## Share of P replaced by As needed for the target lattice parameter a of BP (zinc blende)

The task is to find the share of P replaced by As giving BP (zinc blende) a lattice parameter a of 4.71 Å, to within 0.01 Å. Runs are done with GFN1-xTB in tblite. At present, runs can be done only at 0, 25, 50, 75 and 100 %.

The first result, at 0 %, is 4.57 Å. Result of the first run: too low, at the end of the range of settings. The search therefore continues on the one remaining side, with 25 %, which gives 4.61 Å. The step helped but fell short, so we go further, to 50 %, which gives 4.65 Å. The last step went the right way but not far enough, so the next run is at 100 %, further on. It gives 4.71 Å. The result meets the target of 4.71 Å within tolerance, and the search is complete.